The task is to determine the strain along [001] under uniaxial stress that brings the Fermi velocity of AlCo (CsCl type) to 2.98 ×10⁵ m/s within 0.01 ×10⁵ m/s. All runs use r2SCAN in VASP 6.6.1. Before these calculations, all structures had been relaxed with PBEsol. The accessible settings are limited to 0, +0.75, +1.5 and +2.25 %.

A first calculation at +2.25 % returns 2.86 ×10⁵ m/s. The first run used an end setting of the range and the result was too low. Only settings on one side remain. The next run uses +0.75 %, which gives 2.94 ×10⁵ m/s.

From a straight line through the two latest results, the target falls at roughly 0.00 %. The closest available setting is 0 %. It yields 2.98 ×10⁵ m/s. The target of 2.98 ×10⁵ m/s is met within tolerance, and the search stops here.